Among 9 crystals that contain selenium, we seek one whose effective electron mass is 0.29 mₑ within 0.02 mₑ, calculating candidates one by one with optB88-vdW in SIESTA 5.4.2. All structures had been relaxed beforehand at the r2SCAN+D3(BJ) level.

The table below lists the band gap of each candidate, taken from calculations carried out previously.

\begin{tabular}{lr}
\hline
candidate & band gap (eV) \\
\hline
Pt2Sn2SeS7 (Cm) & 1.013 \\
ZrSnSe2S2 (P3m1) & 0.566 \\
GaInSe2 (P3m1) & 0.521 \\
HfSeS (P2\_1/m) & 0.751 \\
GaIn3Se3S (P3m1) & 0.510 \\
ScAsTeSe2 (R3m) & 0.382 \\
HfSnSe2S2 (P3m1) & 0.648 \\
In3Se2S (Cm) & 0.515 \\
BiAsTeSe2 (R3m) & 0.446 \\
\hline
\end{tabular}

Among crystals that contain selenium, a larger band gap has generally gone together with a larger effective electron mass in earlier results. The search makes use of this.

We begin with HfSeS, which gives 0.73 mₑ.

This is too high, so a crystal with a smaller band gap is taken next: ScAsTeSe2, whose band gap is 0.382 eV. It gives 0.28 mₑ.

The target of 0.29 mₑ is matched to within the tolerance, and the search among the crystals stops here.